# Crystals of space group R-3m that contain platinum screened for a target mean nearest-neighbour distance

Calculations with EAM (LAMMPS 22 Jul 2025) were run on one candidate after the other to find which of 10 crystals of space group R-3m that contain platinum has a mean nearest-neighbour distance of 2.59 Å, with a tolerance of 0.01 Å.

The mean atomic mass is already known for every candidate and is listed below.

| candidate | mean atomic mass (u) |
|---|---|
| Fe3Ni4Pt | 74.67 |
| AlCo4Ni2Pt | 71.90 |
| FeNi6Pt | 75.39 |
| Ni4PdPt | 89.38 |
| Cu2AgPt | 107.51 |
| FePt | 125.46 |
| CoPt | 127.01 |
| Co2Ni4Pt | 78.25 |
| Ni4Pt | 85.97 |
| Ni3Pt | 92.79 |

The choice of candidates was guided by earlier results for crystals of space group R-3m that contain platinum, in which those with a higher mean atomic mass mostly show a larger mean nearest-neighbour distance. The first candidate is Ni4PdPt, with a calculated mean nearest-neighbour distance of 2.39 Å. Below target. Next is CoPt, chosen for its higher mean atomic mass (127.01 u), with the result 2.62 Å. The linear estimate based on the last two results is a mean atomic mass of about 122.10 u. Of the candidates not yet calculated, FePt (125.46 u) lies nearest and yields 2.57 Å. At the end of the search, no candidate matched. The results so far, combined with the rule that guided the selection, narrow the expected mean atomic mass to values between 125.46 u and 127.01 u. No candidate left untried falls within these bounds. The closest result, 2.57 Å, was obtained for FePt over three runs in total.